We look for the pressure that brings the density of AlNi (CsCl type) to 6.18 g/cm³ (tolerance 0.01 g/cm³), calculating with r2SCAN in VASP. The available settings are 0, 1.5, 3 and 4.5 GPa, and no others.

Run one is at 0 GPa and yields 6.08 g/cm³. So far the result is too low. We know that pressure raises the density. That points to 1.5 GPa, which gives 6.13 g/cm³. Going by a straight line through the last two results, the target should be near 3.0 GPa. At 3 GPa, the nearest setting, we get 6.17 g/cm³. Close enough to the target of 6.18 g/cm³. The search ends after three runs.